We look for the pressure at which the volume per atom of Th2P2SeS (P2_1/m) reaches 21.634 Å³ within 0.040 Å³, and answer this with MACE-MPA-0 calculations in MACE. Only the settings 0, 1, 2, 3 and 4 GPa are open to calculation.

The search begins at 0 GPa, where the result is 22.083 Å³. So far the result is too high, and pressure lowers the volume per atom. The search therefore continues with 2 GPa and obtains 21.657 Å³. This is close enough to the target of 21.634 Å³, which ends the search after two runs.